### Finding the biaxial strain in its plane that gives WMoTe2S2 (single layer) a set mean nearest-neighbour distance

The mean nearest-neighbour distance of WMoTe2S2 (single layer) depends on the biaxial strain in its plane. We look for the setting that gives 2.5590 Å, within 0.0010 Å. Each run uses PBE in VASP. Our data set gives results at 0, +1.2, +2.4 and +4.8 % only.

Run one uses 0 % and yields 2.5430 Å. Here stretching a crystal usually moves its atoms apart. Our result is too low, so +2.4 % is the sensible next step. It yields 2.5588 Å. That is close enough to 2.5590 Å, and we stop here after two runs.